Finding the share of Sn replaced by Pb at which Sn2SeS (single layer) reaches a target band gap

The question is which share of Sn replaced by Pb gives Sn2SeS (single layer) a band gap of 1.238 eV, with a tolerance of 0.020 eV. PBEsol calculations in GPAW settle it. Runs are restricted to 0, 25, 50, 75 and 100 %, and the search is confined to these settings.

The search begins at 25 %, with a result of 1.046 eV. The value is too low. One run gives no direction, so the next run is at 75 %, giving 1.251 eV. This is within the tolerance. The search is complete after two runs.